At which biaxial strain in the (0001) plane does the mean nearest-neighbour distance of NbW3S8 (P-6m2) come to 2.431 Å, within 0.002 Å? This is answered with calculations in tblite 0.8.0, using GFN1-xTB. The available settings are limited to -1.5, 0, +1.5 and +3 %.

The first setting tried is +3 %. The calculation gives 2.443 Å.

At this point the value is too high. The relevant fact is that stretching a crystal usually moves its atoms apart. This points to 0 % as the next setting. The run gives 2.421 Å.

The last two runs define a straight line. That line meets the target at about +1.4 %. The next run is at the nearest available setting, +1.5 %, and gives 2.432 Å.

That meets the target of 2.431 Å. No further runs are needed.

All runs from this section appear in the table below. They are given in the order in which they were made.

| strain (%) | mean nearest-neighbour distance (Å) |
|---|---|
| 3 | 2.443 |
| 0 | 2.421 |
| 1.5 | 2.432 |